The volume per atom of Zn2HgSn (F-43m) should come to 19.96 Å³, within 0.06 Å³. I search over the pressure, with PBEsol in VASP 6.6.1. Only 0, 1, 2, 3 and 4 GPa can be computed, so I stay with those.

Starting point 0 GPa. Result: 20.27 Å³. I need to correct a value that is too high. Given that pressure lowers the volume per atom, the setting to try is 2 GPa. It yields 19.67 Å³.

A straight line through the last two runs reaches the target at about 1.0 GPa. The nearest setting available is 1 GPa, which gives 19.96 Å³. This is close enough to 19.96 Å³. The search ends after three runs.